The question was which biaxial strain in the (001) plane gave Al4Cu15 (P4/mmm) a volume per atom of 12.382 Å³, within 0.010 Å³. It was answered with calculations using EAM in LAMMPS 22 Jul 2025. Runs were possible only at the following settings: -3, -2, -1 and 0 %.

Starting at -1 %, the calculated value was 12.312 Å³. At this point the result was too low. It is known that stretching a crystal usually gives it more volume. The search therefore moved to 0 %, which gave 12.384 Å³. This was within the tolerance of the target, and the search ended after two runs.